For Ba2AgSi3 (Fddd), we look for the strain along [001] under uniaxial stress that gives a uniaxial stress of −1.630 GPa within 0.200 GPa. Each run is a calculation with PET-OMat-S+D3(BJ) in UPET. Only the settings -2.4, -1.2, +1.2 and +2.4 % can be used in the calculations.

At +2.4 %, the calculation yields 1.689 GPa. Because the current value is too high and more stretching needs more tensile stress, the setting is moved accordingly. The run at +1.2 % gives 0.898 GPa. A linear estimate from the last two runs places the target near −2.6 %. We therefore run at −2.4 %, the closest setting available, and obtain −1.695 GPa. With this value the target of −1.630 GPa is met within the tolerance, and the search is finished.

The following table records each of the preceding runs, arranged in the order in which they were made.

| strain (%) | uniaxial stress (GPa) |
|---|---|
| 2.4 | 1.689 |
| 1.2 | 0.898 |
| −2.4 | −1.695 |